# Mean nearest-neighbour distance of NbB2 (P6/mmm) tuned by share of Nb replaced by V

The question was at which share of Nb replaced by V the mean nearest-neighbour distance of NbB2 (P6/mmm) came to 1.9529 Å, within 0.0050 Å. This was answered by PBEsol calculations in VASP. Runs were possible only at 0, 33.3, 66.7 and 100 %.

First run at 0 %: 2.0008 Å. The result of the first run, made at an end of the range of settings, was too high. That left only the settings on one side. 33.3 % was tried next and gave 1.9560 Å. The result lay within the tolerance, so the search stopped there.